Here we look for the biaxial strain in the (001) plane at which the volume per atom of Ni3PdSi4 (Pm) equals 13.107 Å³, within 0.020 Å³, based on PET-OMat-S calculations in UPET. Runs are available only at the following settings: 0, +1, +2 and +3 %.

The first run, at 0 %, gives 12.867 Å³. The value so far is too low. Since stretching a crystal usually gives it more volume, the next setting to try is +1 %, and it gives 12.981 Å³. From a straight line through the two latest results, the target should be reached at roughly +2.1 %. At +2 %, the nearest setting available, the result is 13.096 Å³. The result lies within the tolerance, and the search is finished.